Target: a mean nearest-neighbour distance of 2.71 Å for Pd8Mo (I4/mmm), within 0.01 Å. Setting varied: biaxial strain in the (001) plane. Method: MACE-MPA-0 in MACE. Keep in mind that the calculations are available at -1.5, -0.75, 0, +0.75 and +1.5 % and at no other settings.

Starting at 0 %, we obtain 2.73 Å.

The current value is too high, and stretching a crystal usually moves its atoms apart. This points to −1.5 % as the next setting. The run gives 2.69 Å.

Drawing a straight line through the last two results, the target falls at about −0.75 %. The nearest setting we can use is −0.75 %. It gives 2.71 Å.

This falls inside the tolerance, so no further runs are needed. In total the search took three runs.